### Identifying a crystal with a required bulk modulus among crystals that contain nitrogen

This section describes a search among 8 crystals that contain nitrogen for a bulk modulus of 190 GPa (tolerance 3 GPa). Candidates were calculated sequentially with PBEsol+D3 in SIESTA 5.4.2.

For reference, the values of formation energy obtained in earlier calculations are summarised below for all candidates.

\begin{tabular}{lrr}
\hline
candidate & structure & formation energy (eV/atom) \\
\hline
CuSbN2 & I-42d & 0.392 \\
CuAsN2 & I-42d & 0.281 \\
ZnSiN2 & R3m & -0.879 \\
MgGa2GeN4 & Pmm2 & -0.772 \\
MgGeN2 & P3m1 & -0.664 \\
MgGeN2 & R-3m & -0.746 \\
Si3N4 & I-43d & -1.363 \\
SiBPN4 & R3 & -1.098 \\
\hline
\end{tabular}

Previous results for crystals that contain nitrogen show a general tendency for the bulk modulus to be lower when the formation energy is higher, and candidates were chosen with this in mind. For CuAsN2, taken first, the result is 162 GPa. Being below the target, this result points to a lower formation energy. MgGeN2 (P3m1), with -0.664 eV/atom, was therefore calculated next and gives 132 GPa. For MgGeN2 (P3m1), the value departs from the target instead of approaching it. The formation energy alone therefore does not account for the trend. Since the result is too low, a candidate with a lower formation energy was selected, namely SiBPN4 (-1.098 eV/atom), which gives 204 GPa. A straight line through the last two results puts the target at a formation energy of about -1.014 eV/atom. Of the remaining candidates, ZnSiN2 comes closest (-0.879 eV/atom), and it gives 189 GPa. This crystal is therefore the one sought, and the search ends here.